**Picking, from crystals with the fcc structure, a crystal with a chosen elastic constant C11**

Among 9 crystals with the fcc structure, we search for one with an elastic constant C11 of 38.17 GPa within 8.00 GPa, calculating each candidate separately with optB86b-vdW in VASP 6.6.1. Before starting, we collect the mean nearest-neighbour distance of each candidate from earlier calculations in a table.

| candidate | mean nearest-neighbour distance (Å) |
|---|---|
| In | 3.3486 |
| Cu | 2.5455 |
| Pd | 2.7605 |
| Ti | 2.8796 |
| Pt | 2.7922 |
| Ru | 2.6804 |
| Au | 2.9136 |
| Ag | 2.8913 |
| Ni | 2.4659 |

Among crystals with the fcc structure, earlier results show that the elastic constant C11 is mostly lower where the mean nearest-neighbour distance is larger. This rule guides the search. For Pd, the first candidate, the result is 223.77 GPa. Too high, then. Next is Au, whose mean nearest-neighbour distance of 2.9136 Å is larger, and it yields 174.75 GPa. A straight line through the last two results puts the target at a mean nearest-neighbour distance of about 3.3402 Å. Of the remaining candidates, In (3.3486 Å) comes nearest and gives 39.78 GPa. With this crystal the search ends after three runs.